The aim is the biaxial strain in the (010) plane at which the density of Y2O3 (P2_1/m) comes to 5.27 g/cm³, within 0.01 g/cm³. The runs use MACE-MPA-0 in MACE 0.3.16. Only the settings -0.75, 0, +0.75 and +1.5 % can be computed.

A first calculation at 0 % returns 5.33 g/cm³.

The value so far is too high. Since stretching a crystal usually lowers its density, the next run uses +1.5 %, which gives 5.21 g/cm³.

Drawing a straight line through the last two points puts the target near +0.75 %. At +0.75 %, the nearest available setting, the value is 5.27 g/cm³.

That result meets the target of 5.27 g/cm³ within the tolerance. The search stops after three runs.